The question here is which share of As replaced by Te brings the lattice parameter a of BAs (zinc blende) to 4.7236 Å, within 0.0020 Å. We answer it with GFN1-xTB calculations in tblite. Only 0, 3.7, 6.25 and 12.5 % are available as settings for the runs.

The search opens at 0 %, with a result of 4.7093 Å. The opening run sat at one end of the range of settings, and its value was too low. With only one direction left to explore, we move to 3.7 %, which produces 4.7228 Å. That is within the tolerance, so the search ends here after two runs.